## Matching a target transverse speed of sound within a set of crystals of space group Cm

The 16 candidates are crystals of space group Cm, and the aim is a transverse speed of sound of 2.803 km/s within 0.100 km/s. Calculations use PET-MAD-S 1.6 in UPET, one candidate per run. Listed below is the mean atomic mass of each candidate, known beforehand.

| candidate | mean atomic mass (u) |
|---|---|
| Pt2TeSe2S | 117.96 |
| HfTa2NbC4 | 85.17 |
| Si3Ge5Sn4 | 76.85 |
| Al3InSb2P2 | 62.65 |
| Si7Sn5 | 65.85 |
| Cs2Rb2Se3S3 | 76.98 |
| Al5InSbAs3P2 | 54.85 |
| Al5Sb2As2P | 55.92 |
| Zn3CdHgPbSe6 | 99.18 |
| TaNb5N6 | 60.79 |
| TaNb4N5 | 62.26 |
| In6PN5 | 65.83 |
| AlGa5N6 | 38.30 |
| Zr3HfSi4C8 | 41.29 |
| Mg6Te5Se | 71.90 |
| Cd10TeSe8S | 95.78 |

Earlier results for crystals of space group Cm show that those with a higher mean atomic mass mostly have a lower transverse speed of sound. This was used to guide the choice.

1. The search starts with Si3Ge5Sn4, for which a transverse speed of sound of 2.534 km/s is obtained.
2. Below target, so the next candidate has a lower mean atomic mass: Mg6Te5Se at 71.90 u, giving 1.942 km/s.
3. For Mg6Te5Se, the result went the wrong way, contrary to expectation from the mean atomic mass. Other factors evidently play a part. The search is continued. To bring the result up, Al5InSbAs3P2 is calculated next, with a lower mean atomic mass of 54.85 u. It gives 3.105 km/s.
4. A straight line through the last two results puts the target at a mean atomic mass of about 59.28 u. Of those left, TaNb5N6 comes nearest (60.79 u) and gives 4.808 km/s.
5. Contrary to the rule of thumb, the value for TaNb5N6 lies further from the target. Evidently more than the mean atomic mass matters. The search proceeds. Since the last value exceeds the target, a candidate with a higher mean atomic mass is chosen. In6PN5 (65.83 u) gives 2.691 km/s.
6. Since the last value falls short of the target, a candidate with a lower mean atomic mass is chosen. Al3InSb2P2 (62.65 u) gives 2.827 km/s.

The crystal sought has been found.